## Tuning the mean nearest-neighbour distance of CaMgSi2O6 (C2/c) by biaxial strain in the (001) plane

Calculations with r2SCAN in VASP 6.6.1 are used to find the biaxial strain in the (001) plane at which CaMgSi2O6 (C2/c) attains a mean nearest-neighbour distance of 1.721 Å, to within 0.001 Å. Runs can be carried out at -2, -1, 0, +1 and +2 %, and at no other setting.

Starting at 0 %, the calculation returns 1.731 Å. Physical reasoning fixes the next step. The present value is too high, and stretching a crystal usually moves its atoms apart, so the search continues with -1 %, giving 1.726 Å.

Following a straight line through the two latest results leads to about -2.0 %. The nearest setting, -2 %, produces 1.720 Å. This value lies within the tolerance of the target, so the search stops here.